The question is which biaxial strain in the (0001) plane brings the mean nearest-neighbour distance of Hf5CN4 (R-3m) to 2.275 Å within 0.001 Å. It is answered by runs with PET-OMAD-S in UPET. Results can be obtained at 0, +1, +2 and +3 % only.

The first run is at +1 % and gives 2.256 Å. So far the value is too low. It is known that stretching a crystal usually moves its atoms apart. This points to +3 % as the next setting. The result is 2.275 Å. This is within the tolerance. The search ends.